The task is to find the thickness of a film with (11-20) faces at which Mg2PBr (R3m) has a minimum direct gap of 2.45 eV, to within 0.06 eV. Calculations with PBE0@PBE, run in GPAW 26.7.0, are used for this. The structures were not relaxed with the method used here but were obtained earlier with PBE. The admissible settings are 4.2, 8.5, 12.7 and 16.9 Å, and no values between them are computed.

At 8.5 Å, the starting point, the result is 2.68 eV. The value is too high. To learn which way it moves, a second run is made at 12.7 Å, and the result is 2.41 eV. This agrees with the target of 2.45 eV to within the tolerance, which ends the search after two runs.